### Finding the biaxial strain in the (0001) plane that gives B2SbP (R3m) its wanted band gap

At which biaxial strain in the (0001) plane does the band gap of B2SbP (R3m) reach 0.457 eV, within 0.010 eV? Calculations with PBEsol in VASP 6.6.1 answer this. Only the settings 0, +1, +2 and +3 % are available for a run, and the search stays within them.

At 0 %, the first calculation yields 0.268 eV.

The search starts at the end of the available range, but the value there is too low. As a result, every remaining candidate lies on one side, and +2 % comes next. It yields 0.414 eV.

From a straight line through the last two points, the target lies at about +2.6 %. The nearest setting, +3 %, gives 0.458 eV.

The search ends here, since the result matches 0.457 eV within the tolerance.